The aim is to find, among 11 crystals that contain gallium, a crystal whose minimum direct gap is 1.265 eV within 0.060 eV. Each candidate is calculated in turn with LDA in GPAW. The calculations start from structures already relaxed with PBE. Already available for each candidate is its mean atomic mass, as follows.

| candidate | structure | mean atomic mass (u) |
|---|---|---|
| NbGaO4 | Cmmm | 37.8 |
| Sc2GaN3 | P-3m1 | 33.6 |
| Al3Ga5N8 | P3m1 | 33.9 |
| Al3Ga3AsP5 | P1 | 43.3 |
| AlGa2Cu3O6 | C2/m | 37.8 |
| Ga2HgTe4 | I-4 | 121.5 |
| Al2GaIn2P5 | Cm | 50.8 |
| YGa5N6 | P3m1 | 43.5 |
| Al5GaAsP5 | Cm | 36.2 |
| Al4GaAsP4 | Cm | 37.6 |
| Al2GaInSe6 | Cm | 71.2 |

The choice rests on earlier results for crystals that contain gallium, in which a higher mean atomic mass mostly comes with a smaller minimum direct gap.

The first candidate is Sc2GaN3, and its minimum direct gap comes out as 1.935 eV.

The result is too high. Next is Al2GaIn2P5, whose mean atomic mass is higher at 50.8 u, and it gives 1.297 eV.

This crystal meets the target within the tolerance, which ends the search.